**A screen of germanium-doped crystals by substitution energy**

The candidates are 14 germanium-doped crystals, and the target is a substitution energy of 1.61 eV, within 0.20 eV. Calculations with PBEsol in VASP 6.6.1 treat them one at a time. Values of the change in volume per atom, known from earlier calculations, are given for each candidate in the table below.

| candidate | crystal structure | defect | change in volume (%) |
|---|---|---|---|
| Al4GaSb4P | R3m | Ge-doped, cell of 40 atoms | 0.39 |
| K2Sn2O3 | I2_13 | Ge-doped, cell of 28 atoms | −1.24 |
| Si3SnC4 | P3m1 | Ge-doped, cell of 32 atoms | 0.84 |
| Al4CuPt3 | R3 | Ge-doped, cell of 32 atoms | 0.44 |
| La2O3 | P-3m1 | Ge-doped, cell of 30 atoms | 4.91 |
| Zn2SiSnO6 | P2_1/c | Ge-doped, cell of 40 atoms | 1.42 |
| LiAlO2 | R-3m | Ge-doped, +1% biaxial strain in the (0001) plane, cell of 52 atoms | 0.59 |
| LaIrSi3 | I4mm | Ge-doped, cell of 25 atoms | 0.66 |
| AlGa5As4P2 | Pmm2 | Ge-doped, cell of 24 atoms | 0.68 |
| In5As2P3 | R3m | Ge-doped, cell of 30 atoms | 0.01 |
| ScAlO3 | R32 | Ge-doped, cell of 40 atoms | 1.58 |
| PbAs2O6 | P-31m | Ge-doped, cell of 27 atoms | −2.36 |
| Al2Ga4As3P3 | P3m1 | Ge-doped, cell of 36 atoms | 0.69 |
| Hf2TiCN2 | P3m1 | Ge-doped, cell of 24 atoms | 5.03 |

The choice is guided by earlier results for germanium-doped crystals: in these, a larger change in volume per atom mostly comes with a higher substitution energy. The first candidate is Ge-doped PbAs2O6, with a substitution energy of −0.04 eV. With the result below the target, the search moves to a larger change in volume per atom and takes Ge-doped K2Sn2O3 (−1.24 %), which gives −0.08 eV. With Ge-doped K2Sn2O3, the result moved the wrong way, a sign that the change in volume per atom does not determine everything. The search proceeds nonetheless. Since the result falls short of the target, the next choice is Ge-doped In5As2P3, whose change in volume per atom of 0.01 % is larger. It yields 1.16 eV. A linear estimate from the last two results places the target near a change in volume per atom of 0.46 %. The closest remaining candidate is Ge-doped Al4CuPt3 (0.44 %), which yields 1.65 eV. This is the crystal that matches 1.61 eV, found after four runs.